Among 10 films that contain aluminium, the one with an electron affinity of 3.3 eV, within 0.1 eV, was sought by calculating one candidate after another with PBEsol in VASP 6.6.1. The following table gathers the band gap of the candidates, taken from earlier calculations.

```
candidate           crystal structure                   film  band gap (eV)
Y2AlInN4(11-20)                  P3m1                  5.4 Å           0.92
AlGa2N3(010)                     Immm                  4.2 Å           1.42
AlB2N3(11-20)                    P3m1                  4.1 Å           0.81
AlBiO3(11-20)                     R-3                 10.1 Å           2.55
Al5Ga3B2N10(11-20)                  –  8 Å, B at the surface           2.21
AlGa2AsP2(010)                   Imm2                  5.9 Å           0.20
InAlN2(11-20)                     R3m                  8.3 Å           0.83
Al3As2P(100)                    I-4m2                  5.9 Å           0.24
AlGaInP3(010)                    Imm2                  7.9 Å           1.14
AlIn4As5(11-20)                   R3m                  6.4 Å           0.38
```

Since earlier results for films that contain aluminium mostly pair a larger band gap with a smaller electron affinity, candidates were chosen with this in mind.

The first candidate is Al5Ga3B2N10(11-20), whose electron affinity comes out as 3.1 eV. As the result falls short of the target, AlGa2N3(010), with a smaller band gap of 1.42 eV, is calculated next and gives 3.2 eV. This is the crystal the search was looking for, so no further candidates were examined.